## Finding the pressure that gives Ni2HgSi (P4/mmm) a chosen Fermi velocity

This search uses LDA in Elk 10.4.9 to find the pressure at which Ni2HgSi (P4/mmm) reaches a Fermi velocity of 6.447 ×10⁵ m/s within 0.020 ×10⁵ m/s. The structures themselves come from an earlier relaxation with PBE, not from the method used for the properties. The available settings are 0, 4, 8, 12 and 16 GPa. Any answer therefore has to be one of these values.

Our first calculation is at 0 GPa. The result is 6.065 ×10⁵ m/s. With the starting setting at one extreme and its result too low, the remaining options all lay in one direction. Following that direction, 4 GPa was run next and gave 6.214 ×10⁵ m/s. A linear estimate from the last two runs puts the target at roughly 10.3 GPa. The nearest setting available is 12 GPa, and the run there yields 6.451 ×10⁵ m/s. The value is within the tolerance, which completes the search after three runs.